This brief seeks the biaxial strain in the (111) plane that brings the Fermi velocity of ZrCu (CsCl type) to 2.992 ×10⁵ m/s within 0.005 ×10⁵ m/s, using LDA (VWN) in FLEUR. All structures were relaxed with PBE before these calculations. The choice of setting is confined to -3, -1.5, 0, +1.5 and +3 %.

Starting at −3 % gives 3.001 ×10⁵ m/s.

Too high at the first, end-of-range setting. That leaves settings on one side only. The next, −1.5 %, gives 2.989 ×10⁵ m/s.

The result is close enough to the target, and no further runs are needed.